This entry searches 14 crystals of space group Pmm2 that contain oxygen for a mean nearest-neighbour distance of 1.97 Å, within 0.01 Å. Each candidate is calculated in turn with rigid-ion Morse in LAMMPS.

The table below gives the known mean atomic mass of every candidate.

\begin{tabular}{lr}
\hline
candidate & mean atomic mass (u) \\
\hline
Zr3TiO8 & 37.46 \\
Zr4TiSn3O16 & 42.70 \\
MgZn3O4 & 35.56 \\
Zr4Ti3SnO16 & 36.80 \\
Ba3MgSn4O12 & 55.16 \\
BaCaZr2O6 & 45.59 \\
Ba2ZrTiO6 & 50.97 \\
SrCaZrTiO6 & 36.28 \\
SiGe2SnO8 & 35.00 \\
ZrSnO4 & 45.66 \\
SiGe3Sn4O16 & 40.70 \\
Ca2ZrSnO6 & 38.61 \\
TiSi2Ge4SnO16 & 32.05 \\
SiSn3O8 & 42.68 \\
\hline
\end{tabular}

Within crystals of space group Pmm2 that contain oxygen, the mean nearest-neighbour distance is mostly larger where the mean atomic mass is higher. Earlier results show this trend. It guides which candidate comes next. Zr3TiO8 is calculated first. It gives 2.04 Å. This is too high. A crystal with a lower mean atomic mass is next: SiGe2SnO8, with 35.00 u. It gives 1.87 Å. The last two points, joined by a straight line, reach the target near a mean atomic mass of 36.45 u. SrCaZrTiO6 is the nearest candidate left (36.28 u). It gives 2.12 Å. Too high. MgZn3O4 is chosen next for its lower mean atomic mass of 35.56 u. The result is 1.97 Å. That is close enough to 1.97 Å. This crystal is the one looked for.